Tuning the mean nearest-neighbour distance of Ga4AsP3 (Cm) by strain along [010] under uniaxial stress

To find the strain along [010] under uniaxial stress at which Ga4AsP3 (Cm) had a mean nearest-neighbour distance of 2.350 Å, within 0.001 Å, a series of PET-OMAD-S calculations was run in UPET. Runs were possible at -3, -1.5, 0, +1.5 and +3 % and at no intermediate or further settings.

At 0 %, the first run gave 2.361 Å. Because stretching a crystal usually moves its atoms apart, and the value obtained so far was too high, the appropriate next setting was -1.5 %. It gave 2.357 Å. A linear estimate from the last two runs put the target at about -4.1 %, so the next run was made at the nearest available setting, -3 %. It gave 2.350 Å. The result lay within the tolerance of the target, so the search for 2.350 Å was complete after three runs.